Which of these 12 crystals that contain titanium has a maximum zone-centre phonon frequency without LO shift of 404.47 cm⁻¹, within 10.00 cm⁻¹? We find out by calculating one candidate after another with PET-OMat-S in UPET.

Here is the mean nearest-neighbour distance of each candidate, known from earlier calculations:

```
candidate           structure  mean nearest-neighbour distance (Å)
Ti2Ta             cubic Laves                               2.7935
TiAl2Ni                Pmc2_1                               2.6488
Ti2NbMoC4                 R3m                               2.1860
Ti2TaNi6Pt3              Pmm2                               2.6023
YTiS3        cubic perovskite                               2.5291
Ti4Si3Ge                 P2/m                               2.6183
Ti3MoSi4                   Pm                               2.4794
TiAlCo                   P3m1                               2.5086
Zr3HfTi2N6                 Cm                               2.1991
Ti4C3N                  Pm-3m                               2.1565
ZrTiTa2Si4               Pmmm                               2.6111
MgTi                     R-3m                               2.9203
```

In earlier results for crystals that contain titanium, mean nearest-neighbour distance and maximum zone-centre phonon frequency without LO shift mostly move in opposite directions: a larger mean nearest-neighbour distance, a lower maximum zone-centre phonon frequency without LO shift. That tells us where to look. The first run, for Ti2Ta, gives 354.76 cm⁻¹. The value falls short. A smaller mean nearest-neighbour distance should help, so TiAl2Ni, at 2.6488 Å. It gives 402.11 cm⁻¹. That fits, so the search stops with this crystal after two runs.